## Screening crystals with the rock-salt structure for a given elastic constant C44

Aim: among 9 crystals with the rock-salt structure, find one with an elastic constant C44 of 196.82 GPa (tolerance 6.00 GPa). Each candidate is calculated in turn with optB86b-vdW, using VASP. Volume per atom for each candidate, from earlier calculations:

```
candidate  volume per atom (Å³)
YSb                      29.226
YN                       14.517
YAs                      24.270
YBi                      30.961
TaC                      11.141
YP                       22.429
HfGe                     19.872
SnSb                     29.113
VC                        8.884
```

In earlier results for crystals with the rock-salt structure, a lower elastic constant C44 was mostly found together with a larger volume per atom. This steers the choice.

Started with YN. Its elastic constant C44 comes out at 124.21 GPa. Result below target. Next candidate VC, whose volume per atom of 8.884 Å³ is smaller. It gives 193.95 GPa. This is the crystal sought (target 196.82 GPa). Search stopped after two runs.